We want the pressure at which BaClF (P4/nmm) has a heat capacity at 300 K of 24.60 J/(K·mol of atoms). A deviation of up to 0.04 J/(K·mol of atoms) is acceptable. The calculations use PET-OMAD-S in UPET 0.3.1. Runs are available only at 0, 1.5, 3 and 6 GPa.

The first run, at 6 GPa, gives 23.75 J/(K·mol of atoms).

The search starts at the edge of the range of settings. That first value is already too low. So every remaining candidate lies on one side. Next comes 1.5 GPa. The result is 24.50 J/(K·mol of atoms).

Right direction, not yet far enough. The run at 0 GPa yields 24.59 J/(K·mol of atoms).

That result is close enough to the target of 24.60 J/(K·mol of atoms). The search stops here.